## Strain along [001] under uniaxial stress as a control on the transverse strain of GaCuSe2 (I-42d)

At which strain along [001] under uniaxial stress does the transverse strain of GaCuSe2 (I-42d) reach −0.28 %, within 0.04 %? I answer this question with calculations using PBE+D3(BJ) in VASP 6.6.1. The available data are limited to the settings -1, -0.5, +0.5 and +1 %.

I started the search at +0.5 %, where the value comes out as −0.20 %. It is known that a crystal that is stretched in one direction usually shrinks across it. With the current value too high, this points me towards +1 %, where the result is −0.38 %. No setting meets the tolerance. The target of −0.28 % lies between the results for +0.5 % and +1 %, two neighbouring settings, but neither comes close enough. The nearer of the two is +0.5 %, with −0.20 %, and a straight line between the two results reaches the target at about +0.72 %.